Among 8 crystals with the Heusler structure, I looked for one with a Fermi velocity of 4.9 ×10⁵ m/s, give or take 0.3 ×10⁵ m/s. Each candidate was calculated separately with PBEsol in GPAW. The structures themselves come from an earlier relaxation with r2SCAN, not with the method used here. For each candidate, the mean atomic mass is already available:

\begin{tabular}{lr}
\hline
candidate & mean atomic mass (u) \\
\hline
LiPd2Sn & 84.62 \\
MnCo2Ge & 61.36 \\
CuAu2Sn & 144.05 \\
CuRh2Sn & 97.02 \\
Co2ReGe & 94.18 \\
CoCu2Sn & 76.18 \\
CuRu2Sn & 96.10 \\
CuPd2Sn & 98.77 \\
\hline
\end{tabular}

The earlier results for crystals with the Heusler structure point to a trend: a higher mean atomic mass mostly goes along with a higher Fermi velocity. That's what guides the choice here.

First up: CuRu2Sn, with a Fermi velocity of 2.9 ×10⁵ m/s. Too low. Moving to a higher mean atomic mass, the next candidate is CuPd2Sn (98.77 u), which gives 9.2 ×10⁵ m/s. That's too high, so next is a crystal with a lower mean atomic mass: CuRh2Sn, at 97.02 u. It gives 5.1 ×10⁵ m/s. It's within the tolerance, so this is the one. Total: three runs.